The goal is a volume per atom of 10.73 Å³ for TaN (WC type), within 0.02 Å³. We look for the pressure that gives it. The runs use r2SCAN in the unnamed code. There are runs at 0, 3, 6 and 12 GPa. Those are the only settings we can use.

First try: 0 GPa. That gives 10.77 Å³. Right now we are too high. From physics, pressure lowers the volume per atom. So the next run should use 3 GPa. That run gives 10.68 Å³. The target 10.73 Å³ lies between the results for 0 GPa and 3 GPa. These two are neighbours among the settings. Neither result is within the tolerance. The closest is 0 GPa, with 10.77 Å³. A straight line between the two results reaches the target at about 1.3 GPa.